The question addressed is which share of Si replaced by Sb brings the density of states near the Fermi level of Si4C (I-4m2) to 0.080 states/eV per atom, within 0.003 states/eV per atom. Answers are obtained from r2SCAN calculations carried out in VASP. Within this study, a crystal can be evaluated at 0, 2.5, 6.25 and 12.5 % only.

Starting at 6.25 %, one obtains 0.132 states/eV per atom. The value is too high. Since one run alone does not indicate the direction, a further calculation is performed at 12.5 %. It yields 0.187 states/eV per atom. According to a linear estimate based on the last two runs, the target should be met at about 0.3 %. At 0 %, the nearest setting that can be used, the result is 0.074 states/eV per atom.

The target is bracketed by the runs at 0 % and 6.25 %. A run at 2.5 %, between these settings, returns 0.081 states/eV per atom. The target of 0.080 states/eV per atom is thereby met within the tolerance, and the search stops here. Interpolating between the calculated points, the setting for exactly 0.080 states/eV per atom is estimated at about 2.14 %.